Searching among films with (110) faces that contain nickel for a crystal with a prescribed maximum atomic spin moment

The aim of this numerical experiment is to find, among 10 films with (110) faces that contain nickel, one whose maximum atomic spin moment is 1.90 μB within 0.09 μB. The maximum atomic spin moment is calculated with PBEsol in VASP, one candidate at a time.

The starting point is the density of states near the Fermi level of the candidates, taken from earlier calculations and given in the following table.

```json
[
  {"candidate": "CoNiPd(110)", "crystal structure": "I4mm", "film": "9.2 Å", "DOS within 0.2 eV of the Fermi level (states/eV per atom)": 1.25},
  {"candidate": "FeNi(110)", "crystal structure": "P4/mmm", "film": "6.9 Å", "DOS within 0.2 eV of the Fermi level (states/eV per atom)": 1.22},
  {"candidate": "FeCo2Ni(110)", "crystal structure": "P4/mmm", "film": "6.9 Å", "DOS within 0.2 eV of the Fermi level (states/eV per atom)": 1.22},
  {"candidate": "Zn4CoNiPt2(110)", "crystal structure": "–", "film": "9 Å, Co at the surface", "DOS within 0.2 eV of the Fermi level (states/eV per atom)": 0.75},
  {"candidate": "Fe5CoNi4(110)", "crystal structure": "P2/m", "film": "8.5 Å", "DOS within 0.2 eV of the Fermi level (states/eV per atom)": 0.98},
  {"candidate": "Fe3Ni2(110)", "crystal structure": "C2/m", "film": "7.5 Å", "DOS within 0.2 eV of the Fermi level (states/eV per atom)": 1.11},
  {"candidate": "Ni(110)", "crystal structure": "fcc", "film": "6.1 Å", "DOS within 0.2 eV of the Fermi level (states/eV per atom)": 1.75},
  {"candidate": "Co3Ni(110)", "crystal structure": "P4/mmm", "film": "5.2 Å", "DOS within 0.2 eV of the Fermi level (states/eV per atom)": 1.48},
  {"candidate": "MnNi(110)", "crystal structure": "CsCl type", "film": "6.1 Å", "DOS within 0.2 eV of the Fermi level (states/eV per atom)": 0.79},
  {"candidate": "NiCu(110)", "crystal structure": "C2/m", "film": "4.7 Å", "DOS within 0.2 eV of the Fermi level (states/eV per atom)": 1.34}
]
```

Since earlier results for films with (110) faces that contain nickel show a smaller maximum atomic spin moment mostly accompanying a higher density of states near the Fermi level, this relation serves as a guide in the search. For Fe3Ni2(110), with which the search opens, the result is 2.81 μB. The result is above the target, so we continue with NiCu(110), a candidate with a higher density of states near the Fermi level (1.34 states/eV per atom), and obtain 0.49 μB. Because the last result is too low, we move to FeCo2Ni(110), whose density of states near the Fermi level of 1.22 states/eV per atom is lower. The calculation yields 2.90 μB. By a straight line through the last two results, the target lies near a density of states near the Fermi level of 1.27 states/eV per atom. CoNiPd(110) comes closest among the rest (1.25 states/eV per atom) and gives 1.98 μB. Since the value falls inside the tolerance, the search ends here with this crystal as the one sought.